The target is a maximum zone-centre phonon frequency without LO shift of 870.65 cm⁻¹, within 20.00 cm⁻¹. The candidates are 10 crystals that contain strontium. Each is calculated in turn with PET-MAD-S 1.6+D3(BJ) in UPET 0.3.1.

Earlier calculations give the bulk modulus of each candidate. The table lists these values.

```
candidate   structure  bulk modulus (GPa)
SrPbI2F2         R-3m                  21
SrLi2HfGe2      P-62m                  57
Sr2TaInN4        C2/m                 161
SrV2O6          Fm-3m                 209
BaSrBi           Imm2                  26
Sr2CaF6         P-3m1                  78
BaSr3F8          R-3m                  71
SrCa2SbN       P4/mmm                  60
SrSiAs2         I-42d                  53
SrCa2F6          Immm                  83
```

Earlier results for crystals that contain strontium show a pattern. Those with a higher bulk modulus mostly have a higher maximum zone-centre phonon frequency without LO shift. This guides the choice.

The first calculation is for SrLi2HfGe2. It yields 422.54 cm⁻¹. This is too low. So a crystal with a higher bulk modulus comes next. That is Sr2TaInN4, with a bulk modulus of 161 GPa. It gives 656.95 cm⁻¹. Too low. The next candidate needs a higher bulk modulus. We take SrV2O6, at 209 GPa. The result is 876.43 cm⁻¹. This matches the target of 870.65 cm⁻¹. The crystal sought is found after three runs.